Among 11 crystals that contain antimony, we seek one whose minimum direct gap equals 2.28 eV within 0.06 eV, evaluating the candidates one after another with HSEsol in VASP 6.6.1. All structures had previously been relaxed with PBEsol, a different method from the one used for the properties. Each candidate's mean atomic mass, already known, appears in the table below.

| candidate | mean atomic mass (u) |
|---|---|
| AlIn3Sb4 (P3m1) | 107.31 |
| Al2GaSbN4 (Pm) | 37.68 |
| GaSb (wurtzite) | 95.74 |
| V2SbAsO8 (P1) | 35.55 |
| K2BiSbF12 (Cmmm) | 39.81 |
| IrSbSe (Pca2_1) | 130.98 |
| AlSb (zinc blende) | 74.37 |
| ScSbSe3 (Cc) | 80.73 |
| AlInSbAs (R3m) | 84.62 |
| Sb2TeSeS (P2_1/m) | 96.43 |
| Al4Ga4Sb3As5 (Pm) | 70.42 |

Among crystals that contain antimony, a higher mean atomic mass has mostly gone with a smaller minimum direct gap in earlier results, which helped direct the search.

1. We begin with Al2GaSbN4, which gives 1.94 eV.
2. With the result too low, the search moves to V2SbAsO8, whose mean atomic mass of 35.55 u is lower, and obtains 2.30 eV.

Its value matches the target of 2.28 eV within the tolerance, so this crystal is the one the search was looking for.